At which pressure does Si4Ge2SnC3 (R3m) reach a lattice parameter a of 3.4615 Å, within 0.0030 Å? We answer this with PET-OMat-S calculations in UPET. The available settings are 0, 1.5, 3 and 4.5 GPa, and runs are limited to these.

A first run at 0 GPa returns 3.4972 Å.

It is known that pressure usually shortens the lattice parameters. As the current value is too high, the search moves to 3 GPa and obtains 3.4596 Å. That is close enough to the target of 3.4615 Å, and the search stops here.